Looking through tungsten vacancies in crystals that contain carbon for a suitable defect formation energy

This part looks for a crystal among 9 tungsten vacancies in crystals that contain carbon whose defect formation energy is 2.44 eV, with a tolerance of 0.20 eV. Candidates are calculated one after the other with r2SCAN, using the unnamed code.

The outward shift of the neighbours of each candidate is already known from earlier calculations and is listed in the table below.

\begin{tabular}{lrrr}
\hline
candidate & crystal structure & defect & mean outward shift of neighbours (Å) \\
\hline
TaWC & P3m1 & W vacancy, cell of 26 atoms & 0.071 \\
TaW2Mo2C5 & P3m1 & W vacancy (site 1 of 2), cell of 39 atoms & 0.105 \\
V3Al2WC2 & P3m1 & W vacancy, cell of 31 atoms & -0.067 \\
NbWSi2C4 & P3m1 & W vacancy, cell of 31 atoms & 0.111 \\
Hf3W3C5 & Cm & W vacancy (site 2 of 2), cell of 32 atoms & 0.046 \\
HfNbW2C3 & R3m & W vacancy (6-fold site), cell of 27 atoms & 0.044 \\
W5Mo2C7 & Cm & W vacancy (site 4 of 5), cell of 41 atoms & 0.122 \\
Zr2W2C3 & R3m & W vacancy (site 1 of 2), cell of 27 atoms & 0.036 \\
WMoC & P2\_12\_12 & W vacancy, cell of 23 atoms & -0.056 \\
\hline
\end{tabular}

For tungsten vacancies in crystals that contain carbon, previous calculations suggest that a larger outward shift of the neighbours usually goes together with a higher defect formation energy. The search made use of this trend. Starting with the W vacancy in V3Al2WC2, the defect formation energy comes out as 1.82 eV. The value is too low. The next choice is therefore the W vacancy in WMoC, which has a larger outward shift of the neighbours of −0.056 Å, and its result is 2.10 eV. Since the result is below the target, a crystal with a larger outward shift of the neighbours is chosen next. This is the W vacancy in Zr2W2C3, whose outward shift of the neighbours is 0.036 Å, and it gives 3.34 eV. At this point the search has to end. The results so far, read together with the rule we followed, point to an outward shift of the neighbours somewhere between −0.056 Å and 0.036 Å, but there is no candidate left to try in that interval. Of the three runs, the one for the W vacancy in WMoC came nearest, giving 2.10 eV.